One candidate at a time, PBE calculations in VASP 6.6.1 give the gap between filled and empty levels of 9 selenium-doped crystals that contain tellurium, until one reaches 1.017 eV within 0.050 eV.

Values of the change in volume per atom, known from earlier calculations, are available for every candidate:

| candidate | crystal structure | defect | change in volume (%) |
|---|---|---|---|
| MgCdTe2 | P-4m2 | Se-doped, cell of 32 atoms | -1.4 |
| MgTe | zinc blende | Se-doped, cell of 32 atoms | -1.5 |
| La2Sb2TeS | P4/nmm | Se-doped, cell of 24 atoms | 0.7 |
| Cd3HgTe4 | R3m | Se-doped, cell of 32 atoms | -1.2 |
| Cu3TeS3Cl | R3m | Se-doped, +0.8% biaxial strain in the (0001) plane, cell of 32 atoms | -0.2 |
| Pb2TeS | R-3m | Se-doped, −1.5% biaxial strain in the (0001) plane, cell of 28 atoms | 0.5 |
| Li2MoSiTe6 | Cm | Se-doped, cell of 30 atoms | -1.0 |
| ZnTe | zinc blende | Se-doped, cell of 32 atoms | -1.3 |
| Mg2Cd3Te5 | R3m | Se-doped, cell of 30 atoms | -1.3 |

In selenium-doped crystals that contain tellurium, the gap between filled and empty levels is mostly smaller when the change in volume per atom is larger, as earlier results show. The search uses this trend to pick candidates.

Calculation of Se-doped Cd3HgTe4 comes first and gives 0.026 eV. The result is too low, so the next candidate has a smaller change in volume per atom: Se-doped MgTe, with -1.5 %. It gives 2.261 eV. To lower the result, the search moves to a larger change in volume per atom, choosing Se-doped ZnTe (-1.3 %). Its result is 1.034 eV. The result is close enough to the target, and the search stops at this crystal.